Which of 8 crystals of space group Pm-3m that contain oxygen reaches a lattice parameter a of 5.15 Å, within 0.03 Å? To answer this, I computed the lattice parameter a of one candidate at a time with WC in SIESTA 5.4.2.

I list below the mean atomic mass of each candidate, which is known in advance.

```
candidate  mean atomic mass (u)
MgZn3O4                   35.56
SrCa3O4                   33.98
Ca3PbO                    68.69
Mg3CdO4                   31.17
Ba3SnO                   109.34
Ca3SnO                    50.99
Sr3SnO                    79.51
SnPb3O                   151.26
```

I chose candidates using a trend seen in earlier results for crystals of space group Pm-3m that contain oxygen: those with a higher mean atomic mass mostly also have a larger lattice parameter a.

My first calculation was for Ca3SnO, giving 4.78 Å. The result lies below the target, which calls for a higher mean atomic mass. I took Ba3SnO, at 109.34 u, and its calculation gave 5.41 Å. A linear estimate from the last two results places the target near a mean atomic mass of 85.26 u. The nearest remaining candidate is Sr3SnO, with 79.51 u, which gave 5.09 Å. The search did not yield a crystal with the target value of 5.15 Å. From the trend in my results and the rule I followed, the mean atomic mass of such a crystal should lie between 79.51 u and 109.34 u, but no candidate that I have not yet computed falls there. The closest was Sr3SnO, with 5.09 Å.